The task: among 11 crystals that contain oxygen, find one with a volume per atom of 12.18 Å³, give or take 0.20 Å³. Each candidate is calculated separately with PBEsol, using VASP 6.6.1.

To guide the choice, we use the mean atomic mass, which is known for all candidates:

```
candidate,structure,mean atomic mass (u)
Ba3Hf2TiO9,P-3m1,64.1
LaNbPb2O6,Pmm2,74.2
Mg5Cd2O7,R-3m,32.7
LaSc2InO6,R3,44.0
InNi2PO6,R3,35.9
MgCdCu2O4,Pm,41.0
LiV2InO6,P4/mmm,32.0
Li2SeO4,Cmcm,22.4
Ba2TaInO6,Fm-3m,66.6
Zr2HfSiO8,Cm,43.1
GaInCu2O4,C2/m,47.0
```

For crystals that contain oxygen, earlier results show the mean atomic mass and the volume per atom mostly rising together, so a higher mean atomic mass suggests a larger volume per atom. That guides our choice.

We start with Ba2TaInO6, which gives 14.17 Å³. That's above the target. Next is GaInCu2O4, whose mean atomic mass is lower at 47.0 u, and it gives 12.31 Å³. That matches the target of 12.18 Å³, so the search ends with this crystal.